# A worked search: the band gap of crystals of space group Cc

Which of 12 crystals of space group Cc had a band gap of 4.002 eV, within 0.200 eV? To find out, we calculated the band gap of one candidate at a time, using LDA in GPAW. As a first step, done beforehand, the crystal structures had been relaxed with r2SCAN.

Before starting, we collected the known mean atomic mass of each candidate in a table.

| candidate | mean atomic mass (u) |
|---|---|
| Ca2MgSe3 | 57 |
| Ca2MgS3 | 33 |
| Ga2Se3 | 75 |
| MgZn3O4 | 36 |
| Ca2MgTe3 | 81 |
| SiO2 | 20 |
| NaH3SO5 | 14 |
| NaH3SeO5 | 18 |
| SnSiO4 | 35 |
| AgHgAsS3 | 80 |
| TiSiO4 | 23 |
| Mg2GeSnO6 | 34 |

Among crystals of space group Cc, a higher mean atomic mass had mostly gone together with a smaller band gap in earlier results. This pattern helped us decide which candidate to try.

As the first candidate we took MgZn3O4. The result was 1.308 eV.

The last value was too low, so we looked for a lower mean atomic mass. With 14 u, NaH3SO5 fit, and it gave 5.397 eV.

The last two results defined a straight line, which met the target at a mean atomic mass of about 22 u. We chose TiSiO4 (23 u) as the closest match and obtained 4.034 eV.

With 4.034 eV, TiSiO4 reached the target, so we stopped after three runs.